The question here is which of 9 crystals of space group P4/nbm has a volume per atom of 18.2 Å³, to within 0.6 Å³. I calculated the volume per atom of the candidates one after another with MACE-MPA-0, using MACE 0.3.16. The mean atomic mass of each candidate is already known and is listed in the table below.

```
candidate  mean atomic mass (u)
LaAl6                     42.97
LaIn6                    118.26
LaGa6                     79.61
ZrNbO4                    41.35
SrHf2PbO6                 74.78
NiBi4                    178.92
SnCO4                     32.45
CsErS4                    71.40
LaSi6                     43.92
```

For crystals of space group P4/nbm, previous results indicate that the volume per atom is mostly larger when the mean atomic mass is higher. This guided my selection.

I started the search with LaIn6, whose volume per atom came out as 27.9 Å³. The value exceeds the target. I therefore chose a candidate with a lower mean atomic mass, namely LaSi6 (43.92 u), and obtained 18.2 Å³. The crystal thus meets the criterion, and the search was complete after two runs.